This protocol describes a search for the pressure at which the lattice parameter a of Sc4S3O3 (P2/m) equals 6.174 Å within 0.020 Å. All runs use r2SCAN in the unnamed plane-wave code. In this protocol, the allowed settings are fixed to 0, 4, 8 and 12 GPa. Intermediate settings cannot be run.

We start at 0 GPa and obtain 6.333 Å. Known from physics: pressure usually shortens the lattice parameters. With the current value too high, the search moves to 4 GPa and obtains 6.214 Å. The last change helped but did not go far enough. Going on to 8 GPa gives 6.107 Å. The search ends without a match. The settings 4 GPa and 8 GPa are neighbours, and the target of 6.174 Å lies between their results, but neither result is within the tolerance. The closer of the two is 4 GPa, with 6.214 Å. A straight line between the two results reaches the target at about 5.5 GPa.

Below, the runs described in this section are listed in the order in which they were done.

\begin{tabular}{lr}
\hline
pressure (GPa) & a (Å) \\
\hline
0 & 6.333 \\
4 & 6.214 \\
8 & 6.107 \\
\hline
\end{tabular}